At which pressure does the lattice parameter a of Hf2SN2 (P-3m1) come to 3.4941 Å, within 0.0030 Å? Calculations with PBEsol in VASP are used to answer this. Runs can be performed at 0, 3, 6, 9 and 12 GPa, and at no other setting.

A first calculation at 0 GPa gives 3.5534 Å. It is known that pressure usually shortens the lattice parameters. As the value was too high, the search moved to 3 GPa, and the result was 3.5371 Å. A straight line through the last two runs reaches the target at about 10.9 GPa. The nearest available setting is 12 GPa, which gives 3.4945 Å. The result agrees with the target of 3.4941 Å within the tolerance, so no further runs were made.